We search 11 crystals that contain aluminium for one with a maximum instantaneous d-shell moment of 1.36 μB, within 0.06 μB, and calculate the maximum instantaneous d-shell moment with PBEsol+DMFT in w2dynamics 1.1.5 on the bands of Quantum ESPRESSO 7.5 for one candidate at a time. Before these calculations, r2SCAN relaxes all crystal structures. DMFT describes the paramagnet at 600 K. The following table collects the maximum lasting d-shell moment of the candidates from earlier calculations.

| candidate | max. lasting moment of a d shell (μB) |
|---|---|
| TiAlCo2 (P4/mmm) | 0.30 |
| Al2InFe3Co6 (Immm) | 2.59 |
| Ti3AlC (Pm-3m) | 0.12 |
| Al5Fe3 (P4/mmm) | 0.27 |
| TaAlNi2 (Heusler) | 0.07 |
| Al3Ru2 (I4/mmm) | 0.02 |
| NbAl5Pt2 (I4/mmm) | 0.17 |
| Mn2AlCo (F-43m) | 3.16 |
| TiAl3Ni2 (P-3m1) | 0.15 |
| Ti3NbAl12 (Im-3m) | 0.18 |
| TiAl5Co (P4/mmm) | 0.15 |

The choice follows a trend from earlier results for crystals that contain aluminium: where the maximum lasting d-shell moment is larger, the maximum instantaneous d-shell moment is mostly larger.

The search begins with TiAlCo2. Its maximum instantaneous d-shell moment is 1.60 μB. We are above the target and move to a smaller maximum lasting d-shell moment: Al3Ru2, at 0.02 μB, yields 1.36 μB. The result identifies this crystal as the one sought, which completes the search.